At what biaxial strain in the (001) plane does the density of CaCu2O2 (I4_1/amd) come to 4.953 g/cm³, within 0.010 g/cm³? To find out, calculations were run with PBE in Quantum ESPRESSO 7.5. Calculations are available only at the settings -2, -1, 0, +1 and +2 %.

At 0 %, the first calculation yields 4.885 g/cm³. At this stage the value was too low. It is known that stretching a crystal usually lowers its density. The search therefore turned to -1 %, and the result was 4.950 g/cm³. This is close enough to the target of 4.953 g/cm³, and the search stops.